Search among crystals of two elements for a target density

The aim is to identify which of 17 crystals of two elements has a density of 3.61 g/cm³ within 0.60 g/cm³. Candidates are calculated one after another with AM05 in VASP. Before the search, the mean atomic mass of each candidate is already available, as shown in the following table.

| candidate | structure | mean atomic mass (u) |
|---|---|---|
| AgSn3 | I4/mmm | 116 |
| PbS | wurtzite | 120 |
| YS | rock salt | 60 |
| LiPt7 | Fm-3m | 172 |
| ZrN | rock salt | 53 |
| TiMo3 | Pm-3n | 84 |
| V3Cr | Fm-3m | 51 |
| HfO2 | P2_1/c | 70 |
| Ti3Ru4 | I4/mmm | 78 |
| LaO | rock salt | 77 |
| NiPt3 | Cu3Au type | 161 |
| Li3As | P6_3/mmc | 24 |
| Cr2Ga | I4/mmm | 58 |
| GaSb | zinc blende | 96 |
| TiAu | CsCl type | 122 |
| Ag2O | Pn-3m | 77 |
| GeO2 | P4_12_12 | 35 |

For crystals of two elements, it is known from earlier results that a higher mean atomic mass is mostly accompanied by a higher density. This trend is used to select the next candidate.

The calculation of LaO is carried out first and gives 7.78 g/cm³. This result is above the target, so a crystal with a lower mean atomic mass is taken next: GeO2, whose mean atomic mass is 35 u. It gives 3.73 g/cm³. The search ends here, since this crystal reaches the target of 3.61 g/cm³ within the tolerance after two runs.